# Screening crystals that contain fluorine for a target transverse speed of sound

The aim of this search is to find which of 10 crystals that contain fluorine has a transverse speed of sound of 2.09 km/s, within 0.10 km/s. The transverse speed of sound is calculated for one candidate at a time with LDA in GPAW 26.7.0. Earlier calculations provide the volume per atom for every candidate, as set out in the following table.

\begin{tabular}{lrr}
\hline
candidate & structure & volume per atom (Å³) \\
\hline
BaClF & P4/nmm & 21.74 \\
Li2HF & C2/m & 7.77 \\
Hg3PbF8 & Pm-3m & 14.13 \\
Li3HF2 & C2/c & 7.77 \\
CaZnSbF & P4/nmm & 18.53 \\
NaInF4 & R-3m & 11.98 \\
Cs2NaFeF6 & Fm-3m & 15.29 \\
SrClF & P4/nmm & 18.35 \\
Li6H5F & C2/m & 7.73 \\
CaClF & P4/nmm & 15.84 \\
\hline
\end{tabular}

Within crystals that contain fluorine, earlier results suggest that the transverse speed of sound is mostly lower where the volume per atom is larger. The candidates are chosen with this in mind. The first candidate is Li3HF2, whose transverse speed of sound comes out as 5.02 km/s. The result lies above the target. Accordingly, CaClF was selected, whose volume per atom of 15.84 Å³ is larger. Its calculation yielded 3.30 km/s. The last two results, taken on a straight line, point to a volume per atom of approximately 21.52 Å³. This is best matched among the remaining crystals by BaClF, with 21.74 Å³. The result was 2.15 km/s. This crystal meets the requirement, and the search is accordingly closed.